Our aim is a volume per atom of 11.834 Å³ for NbO2 (I4_1/amd), within 0.010 Å³, by choosing the biaxial strain in the (001) plane. We find the right setting through PBE calculations done with Quantum ESPRESSO. The settings open to us are limited to -1.5, -1, -0.5 and 0 %, so only these can be considered.

A first run at -0.5 % gives a value of 11.937 Å³. We know that stretching a crystal usually gives it more volume. With the current value too high, this points to -1 % as the next setting, and the run there gives 11.838 Å³. The result is within the tolerance of the target value, so no further runs are needed. In total the search took two runs.